# Finding the biaxial strain in its plane that gives GaSe (single layer) a target band gap

Calculations with PBE0@PBE in GPAW are used to find out at which biaxial strain in its plane the band gap of GaSe (single layer) equals 3.24 eV, to within 0.03 eV. The calculations start from structures that were relaxed earlier with PBEsol. No run can be made at settings other than -0.8, 0, +0.8 and +1.6 %.

At −0.8 %, the first calculation gives 3.86 eV. The first run used the setting at one end of the available range, and its result was too high. Only settings on one side of it remain, so the next run uses +0.8 %, which gives 3.45 eV.

From the last two runs, a linear estimate puts the target at about +1.62 %. The run is made at +1.6 %, the nearest available setting, and gives 3.25 eV. The search is complete after three runs, because this value is within the tolerance.